## Search over pressure for a prescribed entropy at 298 K of SrCl2 (fluorite)

To identify the pressure giving an entropy at 298 K of 37.0 J/(K·mol of atoms) (tolerance 0.1 J/(K·mol of atoms)) for SrCl2 (fluorite), we performed PBEsol calculations in VASP at several settings. Runs are available at 0, 0.5, 1 and 1.5 GPa and at no other settings.

At 0.5 GPa, the calculated value is 37.5 J/(K·mol of atoms). As the result lies above the target and one point alone does not show which way to proceed, we tried 1.5 GPa next, obtaining 36.5 J/(K·mol of atoms). A linear estimate based on the last two points places the target near 1.00 GPa. We therefore ran at 1 GPa, the closest setting available, and obtained 37.0 J/(K·mol of atoms). This meets the target within the tolerance, and the search is therefore complete.